### Share of Ge replaced by C as a route to a target bulk modulus in Ge (diamond)

For Ge (diamond), the aim is a bulk modulus of 453.41 GPa, within 20.00 GPa, and the share of Ge replaced by C needed for it is sought through calculations with PBEsol in VASP 6.6.1. Runs could be performed at 0, 37.5, 50, 87.5 and 100 % and at no other settings.

The search begins at 50 %, which gives 185.94 GPa. A second run at 37.5 % is needed, because the value is too low and one run does not reveal which way to move. It gives 134.75 GPa. The last step went the wrong way, so the next run is at 87.5 %, on the other side. It gives 335.58 GPa. Further along, at 100 %, the value becomes 450.79 GPa, the previous step having been too short. That result is within the tolerance, and no further runs were needed.